Adjustment of biaxial strain in the (001) plane to reach the required band gap of HfGeO4 (I4_1/a)

This memo records a search for the biaxial strain in the (001) plane at which HfGeO4 (I4_1/a) has a band gap of 3.946 eV, within 0.040 eV, using LDA in VASP. Structural relaxation was done separately, with r2SCAN, prior to these calculations. The set of permitted settings is -1.2, 0, +1.2 and +2.4 %. Runs outside this set are not possible.

At 0 %, the first result is 4.223 eV. Since the result exceeds the target and a single point gives no direction, a probe at +1.2 % follows. It returns 4.082 eV.

From a straight line through the two latest results, the target falls at roughly +2.4 %. The closest available setting is +2.4 %. It yields 3.857 eV. The results for the adjacent settings +1.2 % and +2.4 % enclose 3.946 eV, yet each lies outside the tolerance. The closest result belongs to +2.4 % and amounts to 3.857 eV. Joining the two results by a straight line gives an estimate of about +1.9 % for the target.